# Finding the biaxial strain in the (0001) plane that gives YCuO2 (R-3m) a chosen density

This section determines the biaxial strain in the (0001) plane that brings the density of YCuO2 (R-3m) to 4.992 g/cm³ within 0.008 g/cm³. The calculations use WC in SIESTA 5.4.2. The calculations cover only the settings 0, +0.8, +1.6 and +2.4 %.

A first calculation at 0 % returns 5.048 g/cm³.

So far the value is too high. Given that stretching a crystal usually lowers its density, the search turns to +1.6 %, where the calculation yields 4.942 g/cm³.

A straight line through the last two runs reaches the target at about +0.85 %. The nearest available setting is +0.8 %, and it gives 4.994 g/cm³.

With 4.994 g/cm³ at +0.8 %, we reach the target. The search takes three runs in all.